My aim is a crystal among 8 crystals that contain sodium with an effective hole mass of 2.285 mₑ, give or take 0.060 mₑ. I run PBEsol+D3(BJ) calculations in GPAW for one candidate after another. For the structures I used geometries previously relaxed with PBEsol. The table below gives the band gap of each candidate, as known from earlier calculations.

<table>
<tr><th>candidate</th><th>band gap (eV)</th></tr>
<tr><td>NaLaMg4P4 (P2/m)</td><td>0.918</td></tr>
<tr><td>NaN3 (C2/m)</td><td>3.897</td></tr>
<tr><td>Na4HgP2 (R-3m)</td><td>0.927</td></tr>
<tr><td>NaLiSe2 (P6_3/mmc)</td><td>0.308</td></tr>
<tr><td>NaLaMg4Bi4 (P2/m)</td><td>0.485</td></tr>
<tr><td>Na6AsPSe4S4 (P1)</td><td>0.970</td></tr>
<tr><td>NaLaMg4Sb4 (P2/m)</td><td>0.516</td></tr>
<tr><td>RbNaLi2O2 (Pmn2_1)</td><td>1.635</td></tr>
</table>

I used a trend from earlier results for crystals that contain sodium. Those with a larger band gap mostly also have a larger effective hole mass.

Starting with NaLaMg4P4, I get 0.358 mₑ for the effective hole mass. Since the result is too low, I moved to NaN3, whose band gap is larger at 3.897 eV. The result is 2.288 mₑ. This crystal is the one that matches the target of 2.285 mₑ, so the search is complete.